# Searching films that contain phosphorus for a given electron affinity

There are 14 candidates, all films that contain phosphorus. The goal is an electron affinity of 4.60 eV, with a tolerance of 0.06 eV. Calculations use r2SCAN in the unnamed code, one crystal at a time. Earlier calculations give the band gap of each candidate:

| candidate | crystal structure | film | band gap (eV) |
|---|---|---|---|
| Al6As5P(010) | Cm | 12.1 Å | 1.42 |
| Ba4P2O(110) | Cmce | 13.0 Å | 1.19 |
| In3AsP2(100) | Imm2 | 4.2 Å | 2.01 |
| GaIn2P3(11-20) | P3m1 | 6.1 Å | 0.89 |
| Ga2InAsP2(010) | Imm2 | 12.0 Å | 0.92 |
| AlInP2(11-20) | R3m | 9.9 Å | 1.39 |
| Al2GaP3(11-20) | P3m1 | 3.9 Å | 2.51 |
| In5Sb2AsP2(11-20) | R3m | 4.4 Å | 1.74 |
| Ga5As2P3(11-20) | R3m | 7.9 Å | 1.41 |
| OsP2(010) | Pnnm | 5.9 Å | 0.39 |
| AlGa3InP5(11-20) | R3m | 5.9 Å | 0.81 |
| AlGa2In2P5(010) | Cm | 6.0 Å | 0.83 |
| Ga3As2P(100) | I-4m2 | 10.0 Å | 1.08 |
| CdGeAsP(11-20) | R3m | 4.1 Å | 1.26 |

Earlier results cover films that contain phosphorus. In these, the electron affinity is mostly smaller where the band gap is larger. The search uses this as a guide.

Candidate one is Al6As5P(010). Result: 4.25 eV. The value lies below the target. A candidate with a smaller band gap is needed. Ba4P2O(110), at 1.19 eV, gives 1.23 eV. The result for Ba4P2O(110) moved away from the target. This goes against the rule of thumb. The band gap alone does not decide the outcome. As the value was too low, OsP2(010) was taken next because of its smaller band gap of 0.39 eV. A value of 4.89 eV was obtained. The result exceeds the target. So the search moves to a larger band gap, picking AlGa3InP5(11-20) (0.81 eV). The result is 4.88 eV. The result is too high. Next is GaIn2P3(11-20), with a larger band gap (0.89 eV). It gives 4.62 eV. This is the crystal sought. The search ends after five runs.